We have 10 crystals of three elements. We look for one with a minimum direct gap of 4.49 eV, within 0.20 eV. Each candidate is calculated separately with HSE06@PBE, using GPAW 26.7.0. The crystal structures were relaxed beforehand with PBE.

The mean atomic mass of each candidate is already known. It is listed below.

| candidate | structure | mean atomic mass (u) |
|---|---|---|
| Zn3CdSe4 | Amm2 | 78.1 |
| Rb2PdCl6 | Fm-3m | 54.5 |
| Y2Mg3As4 | P-43m | 61.2 |
| KAlO2 | Fd-3m | 24.5 |
| LiHF2 | R-3m | 11.5 |
| ZnCd2Te3 | I-4m2 | 112.2 |
| SiGe5N8 | R-3m | 35.9 |
| YGaO3 | R-3c | 41.3 |
| Hg3S2Cl2 | I2_13 | 105.3 |
| KInF4 | I4/mcm | 38.3 |

What do earlier results tell us? For crystals of three elements, the minimum direct gap is mostly smaller when the mean atomic mass is higher. We pick candidates with this in mind.

1. The first candidate is Rb2PdCl6. Its minimum direct gap comes out as 2.55 eV.
2. This is too low. So we pick a crystal with a lower mean atomic mass: KAlO2, with 24.5 u. It gives 4.51 eV.

This crystal is the one we were looking for.